**Finding the strain along [11-20] under uniaxial stress that gives Mo2TeSeS2 (P3m1) the wanted uniaxial stress**

At which strain along [11-20] under uniaxial stress does the uniaxial stress of Mo2TeSeS2 (P3m1) come to 3.174 GPa, within 0.400 GPa? Calculations with PBE+D3(BJ) in VASP answer this. Calculations can be run only at the following settings: -2, -1, +1 and +2 %.

Starting at -1 %, the calculation gives -1.925 GPa. So far the result is too low. It is known that more stretching needs more tensile stress, and this points to +1 % as the next setting. That run gives 1.786 GPa. A straight line through the last two runs reaches the target at about +1.7 %. The nearest available setting is +2 %, which gives 3.407 GPa. The value falls within the tolerance of the target, which completes the search in three runs.

For reference, all runs are collected in the following table in the order they were made.

| strain (%) | uniaxial stress (GPa) |
|---|---|
| -1 | -1.925 |
| 1 | 1.786 |
| 2 | 3.407 |